At which shear strain between [001] and [010] does the band gap of BaTiO3 (Amm2) come to 2.844 eV, within 0.005 eV? The question is addressed by calculations with MGGAC, carried out in VASP 6.6.1. The calculations start from structures previously relaxed with r2SCAN. Calculations are available only at 0, +0.75, +1.5 and +2.25 %, so the question can be answered only for these settings.

The search begins at +2.25 %, where the result is 2.763 eV.

Because the opening run at the extreme end of the range already produced a value below the target, the search could move in one direction only. At +0.75 % the result was 2.846 eV.

In total two runs were needed, as this result falls within the tolerance.